Which share of N replaced by B gives Ti3CN2 (P-3m1) a distance to the site's neighbours of 2.1850 Å, within 0.0040 Å? Runs with GFN1-xTB in tblite are used to find it. Runs are available only at 0, 5.56, 12.5 and 25 %.

At 5.56 %, the first run gives 2.1420 Å. The value falls short of the target. With only one run the direction is unclear. At 0 %, the second run gives 2.1127 Å.

A straight line through the last two results meets the target near 13.7 %. The run at 12.5 % gives 2.1493 Å. The last two runs, joined by a straight line, point to about 24.7 %. The next run is at 25 %, the nearest setting. It gives 2.1869 Å. No further runs are needed. The tolerance is met.